At which biaxial strain in the (0001) plane does the density of Al3GaSb4 (R3m) come to 4.339 g/cm³, to within 0.010 g/cm³? This is answered here by PBE calculations using VASP. The available settings are restricted to -1.5, -0.75, 0, +0.75 and +1.5 %.

The initial run is carried out at 0 % and gives 4.383 g/cm³. A value that is too high has been obtained up to this point. Given that stretching a crystal usually lowers its density, the next run is made at +1.5 %. The result is 4.286 g/cm³. A linear estimate from the last two results places the target near +0.68 %. The closest setting available is +0.75 %, which yields 4.334 g/cm³. The tolerance is met, and no further runs are needed. In all, three runs were made.